What share of Cu replaced by Al gives Cu (fcc) the wanted volume per atom

I search for the share of Cu replaced by Al that gives Cu (fcc) a volume per atom of 15.141 Å³ (tolerance 0.200 Å³), calculating with PET-OMat-S in UPET 0.3.1. Runs are possible at 0, 25, 50 and 75 % only, so I have to work with those points.

First run at 0 %: 11.782 Å³. Result of the first run too low, and that run used the extreme setting at its end of the range. So I can only move one way. 50 % gives 13.339 Å³. Still short of the target in the same direction, so next is 75 %. Result: 15.039 Å³. That is within the tolerance, so I stop here after three runs.